This search looks among 12 point defects in crystals that contain zinc for one with a maximum gap near the Fermi level of 1.07 eV, within 0.04 eV. Candidates are calculated one by one with r2SCAN in the unnamed plane-wave code. We start from known values of the distance to the site's neighbours. Earlier calculations give them for all candidates, as listed below.

```json
[
  {"candidate": "ZnSiO3", "crystal structure": "Imm2", "defect": "16.7% N", "mean distance to neighbours (Å)": 1.8149},
  {"candidate": "Zn5CdTeSe5", "crystal structure": "Cm", "defect": "20% Cu", "mean distance to neighbours (Å)": 2.4201},
  {"candidate": "Mg3Zn2S5", "crystal structure": "I4/mmm", "defect": "6.67% Ag", "mean distance to neighbours (Å)": 2.6504},
  {"candidate": "MgZnCd2TeS3", "crystal structure": "Pm", "defect": "In-doped, cell of 32 atoms", "mean distance to neighbours (Å)": 2.6890},
  {"candidate": "ZnCu2SiSe4", "crystal structure": "I-4", "defect": "In-doped, cell of 32 atoms", "mean distance to neighbours (Å)": 2.7035},
  {"candidate": "ZnTe", "crystal structure": "P6_422", "defect": "Cd-doped, cell of 24 atoms", "mean distance to neighbours (Å)": 2.8318},
  {"candidate": "Zn2GaCuS4", "crystal structure": "I-42m", "defect": "Al-doped, cell of 32 atoms", "mean distance to neighbours (Å)": 2.2875},
  {"candidate": "ZnCdHgS3", "crystal structure": "Cm", "defect": "Cl-doped, cell of 36 atoms", "mean distance to neighbours (Å)": 2.7908},
  {"candidate": "ZnSb", "crystal structure": "Pbca", "defect": "Te-doped, cell of 32 atoms", "mean distance to neighbours (Å)": 2.8569},
  {"candidate": "MgZn6Te7", "crystal structure": "R3m", "defect": "Al-doped, cell of 42 atoms", "mean distance to neighbours (Å)": 2.6917},
  {"candidate": "Mg2Zn3O5", "crystal structure": "Imm2", "defect": "In-doped, cell of 30 atoms", "mean distance to neighbours (Å)": 2.1020},
  {"candidate": "Ba3ZnN2O", "crystal structure": "P4/mmm", "defect": "Se-doped, cell of 28 atoms", "mean distance to neighbours (Å)": 2.2167}
]
```

Among point defects in crystals that contain zinc, a larger distance to the site's neighbours mostly goes with a smaller maximum gap near the Fermi level. This follows from earlier results and guides the search.

1. For In-doped ZnCu2SiSe4, the first candidate, the calculated maximum gap near the Fermi level is 0.79 eV.
2. The value falls short of the target. Zn5CdTeSe5 with 20% Cu, whose distance to the site's neighbours is smaller at 2.4201 Å, is calculated next. It gives 1.33 eV.
3. By a linear estimate, the target needs a distance to the site's neighbours of about 2.5566 Å. Among the remaining crystals, Mg3Zn2S5 with 6.67% Ag is closest at 2.6504 Å. Its result is 1.05 eV.

This is the crystal we were looking for. No more candidates are needed.